**Setting the pressure so that GaB3N4 (Imm2) has the required band gap**

Task: determine the pressure for which the band gap of GaB3N4 (Imm2) equals 0.66 eV to within 0.04 eV, using rev-vdW-DF2 calculations in Quantum ESPRESSO. Only 0, 2, 4, 6 and 8 GPa may be used as settings for the runs.

We start at 4 GPa and obtain 0.99 eV.

The result is too high. To find the direction a second run is needed: at 8 GPa it gives 0.68 eV. The result agrees with the target of 0.66 eV within the tolerance, so no further runs are needed.